The aim is a crystal with a mean nearest-neighbour distance of 2.17 Å, within 0.03 Å, chosen from 11 crystals that contain sodium. Candidates are calculated one by one with PBEsol in VASP.

What I have to start with is the mean atomic mass of each candidate, listed below.

| candidate | mean atomic mass (u) |
|---|---|
| NaGaSnS4 (I-4) | 48.52 |
| NaLiGa2Te4 (I-4) | 84.97 |
| NaTlSb2S4 (C2/m) | 74.89 |
| Na4GeO3 (Cc) | 26.57 |
| NaLiBi2O6 (R3) | 54.39 |
| RbNaLi2Se4 (P-6m2) | 54.78 |
| Na3SbO4 (I-43m) | 31.84 |
| NaCdO2 (P4/mmm) | 41.85 |
| NaBBr4 (Cmcm) | 58.90 |
| NaMoO3 (cubic perovskite) | 33.39 |
| NaAsF6 (Fm-3m) | 26.49 |

Among crystals that contain sodium, a higher mean atomic mass has mostly gone with a larger mean nearest-neighbour distance in earlier results, so I let that steer the search.

The first candidate is NaLiBi2O6. It gives 2.11 Å. The result is too low. The next candidate should have a higher mean atomic mass, so I take NaBBr4, with 58.90 u, and obtain 2.18 Å. That meets the target 2.17 Å within the tolerance, so the search ends with this crystal.